# Searching among crystals that contain tellurium for a set value of effective hole mass

The goal is to find, among 13 crystals that contain tellurium, a crystal with an effective hole mass of 0.207 mₑ. A deviation of 0.010 mₑ is accepted. The effective hole mass of each candidate is computed separately with PBE+D3 in CP2K 2026.2. The candidates and their minimum direct gaps, known from earlier calculations, are shown in the table below.

```
candidate	minimum direct gap (eV)
Ca4Te3Se (P-4m2)	2.41
Zn4Te2SeS (Amm2)	0.87
Zn2CdTe3 (P3m1)	0.79
ZnPbTe2 (P3m1)	1.26
CdPbTe2 (P3m1)	1.34
MgZn3Te4 (Cm)	1.22
Li2HgSiTe4 (I-42m)	0.83
CuTeCN (R3m)	1.53
MgZn3HgTe5 (R3m)	0.54
Ga4TeSe3 (P3m1)	0.45
Mg4Te3Se (P-4m2)	2.08
MgZn2Te3 (Imm2)	1.53
GaTe (P-6m2)	0.38
```

Earlier results for crystals that contain tellurium show that those with a larger minimum direct gap mostly have a larger effective hole mass. This trend guides the choice of candidates.

The calculation for Ca4Te3Se comes first. It yields 1.110 mₑ. Too high, so we move to a smaller minimum direct gap. The candidate is GaTe, at 0.38 eV. The calculation yields 0.130 mₑ. The target is estimated at a minimum direct gap of about 0.54 eV by a straight line through the last two points, and MgZn3HgTe5, with 0.54 eV, is the closest remaining choice. It gives 0.197 mₑ. This matches the target of 0.207 mₑ within the tolerance. It is the crystal that was sought.